A target maximum zone-centre phonon frequency without LO shift among crystals that contain arsenic

Among 15 crystals that contain arsenic, the aim is to find one with a maximum zone-centre phonon frequency without LO shift of 413.26 cm⁻¹, within 8.00 cm⁻¹, by calculating the maximum zone-centre phonon frequency without LO shift with PET-OMAD-S in UPET 0.3.1 for one candidate after another. For each candidate, earlier calculations give the bulk modulus shown in the table.

| candidate | bulk modulus (GPa) |
|---|---|
| AlIn2AsP2 (I-4m2) | 66.34 |
| BaZnPdAs2 (C2/m) | 58.12 |
| GaAl3As4 (Pm) | 68.67 |
| Al4Sb3As (I-42m) | 54.50 |
| Al4Ga4SbAs7 (Pm) | 63.05 |
| Ga4SbAsP2 (I-42m) | 66.12 |
| ZnAl4As4S (R3m) | 67.64 |
| GaIn3Sb3As (Pmm2) | 44.45 |
| NaFeAs (P4/nmm) | 48.47 |
| Al2GaAs2P (Cm) | 70.95 |
| In3SbAs2 (Cm) | 48.24 |
| AlIn2As3 (Imm2) | 57.31 |
| Ga3SbAs2 (I-4m2) | 57.16 |
| Ga6Sb5As (Cm) | 50.03 |
| Al5Sb3As2 (Imm2) | 56.60 |

The choice is guided by earlier results for crystals that contain arsenic: in these, a higher bulk modulus mostly comes with a higher maximum zone-centre phonon frequency without LO shift. First comes Al5Sb3As2, with a maximum zone-centre phonon frequency without LO shift of 343.52 cm⁻¹. Since the result is too low, the next candidate has a higher bulk modulus. This is Ga4SbAsP2, at 66.12 GPa, and it gives 330.81 cm⁻¹. For Ga4SbAsP2, the result moved away from the target, against the rule of thumb, so the bulk modulus is evidently not all that counts. The search goes on. Next, because the value is too low, comes Al2GaAs2P, whose bulk modulus of 70.95 GPa is higher. Its result is 410.02 cm⁻¹. The crystal thus meets the target within the tolerance, and the search ended.